**Determination of the biaxial strain in the (0001) plane at which WS2 (P6_3/mmc) attains a target minimum direct gap**

The aim was to find the biaxial strain in the (0001) plane for which the minimum direct gap of WS2 (P6_3/mmc) equals 1.922 eV to within 0.010 eV. To this end, r2SCAN calculations were run with Quantum ESPRESSO. The crystal structures had been relaxed beforehand with PBE+D3(BJ). Runs are available at -0.5, 0, +0.5 and +1 % only.

The starting point was +1 %, for which 1.791 eV was found. A value below the target was obtained in the first run, which used a setting at one end of the range. The search is therefore continued on the one remaining side, with 0 %. The result is 1.923 eV. This lies within the tolerance, and the search is ended.